A target formation energy among crystals that contain lanthanum

The task is to find, among 12 crystals that contain lanthanum, a crystal with a formation energy of −2.678 eV/atom, to within 0.100 eV/atom, calculating one candidate at a time with PBEsol in VASP 6.6.1.

Earlier calculations provide the volume per atom for all of the candidates, collected in this table:

<table>
<tr><th>candidate</th><th>volume per atom (Å³)</th></tr>
<tr><td>La2Ti2SeO5 (P4/mmm)</td><td>14.1</td></tr>
<tr><td>CsLaCl4 (R-3m)</td><td>32.5</td></tr>
<tr><td>La2BrCl5 (Pm)</td><td>26.5</td></tr>
<tr><td>LaYMgOs (F-43m)</td><td>22.9</td></tr>
<tr><td>LaSc2AlO6 (R32)</td><td>12.2</td></tr>
<tr><td>LaH2F (P6/mmm)</td><td>17.1</td></tr>
<tr><td>LaBi2 (Cmmm)</td><td>30.9</td></tr>
<tr><td>LaSc2AlO6 (P-3m1)</td><td>13.0</td></tr>
<tr><td>LaCeRu2Sn2 (P-6m2)</td><td>21.8</td></tr>
<tr><td>La6In8ICl (I4/m)</td><td>27.7</td></tr>
<tr><td>La2Sc2SiGe (I4mm)</td><td>24.6</td></tr>
<tr><td>KLaHfFeO6 (F-43m)</td><td>11.8</td></tr>
</table>

We lean on earlier results for crystals that contain lanthanum here, which show that those with a larger volume per atom mostly also have a higher formation energy. Our first pick is LaCeRu2Sn2. It comes out at −0.389 eV/atom. The result is too high, so a crystal with a smaller volume per atom comes next: KLaHfFeO6, with a volume per atom of 11.8 Å³. It gives −2.628 eV/atom. That matches the target of −2.678 eV/atom, so this is the crystal the search was after.